Which pressure brings the effective hole mass of MgZnSn2O6 (R3) to 2.047 mₑ within 0.005 mₑ? Runs with PBEsol in SIESTA answer this. Calculations exist for 0, 2, 4, 6 and 8 GPa and for no other settings.

At 4 GPa, the first run gives 1.993 mₑ.

Below target. With only one run the direction is unclear, so we test 0 GPa, which gives 2.048 mₑ. That is close enough to 2.047 mₑ. The search stops after two runs.